### NbInO4 (P-4m2): pressure required for a given lattice parameter a

We look for the pressure at which NbInO4 (P-4m2) has a lattice parameter a of 3.5286 Å, within 0.0010 Å. The runs use MACE-MPA-0 in MACE 0.3.16. The calculations are restricted to the settings 0, 2, 4 and 6 GPa.

At 0 GPa, the first run yields 3.5479 Å. The current result is too high. It is known that pressure usually shortens the lattice parameters. The search therefore moves to 2 GPa, which yields 3.5380 Å. From the last two runs, a straight line puts the target near 3.9 GPa. Taking the closest setting, 4 GPa, gives 3.5288 Å. This meets the target 3.5286 Å within the tolerance. The search ends, having taken three runs.

For reference, the runs are tabulated here in the order in which they were carried out.

```
pressure (GPa)	a (Å)
0	3.5479
2	3.5380
4	3.5288
```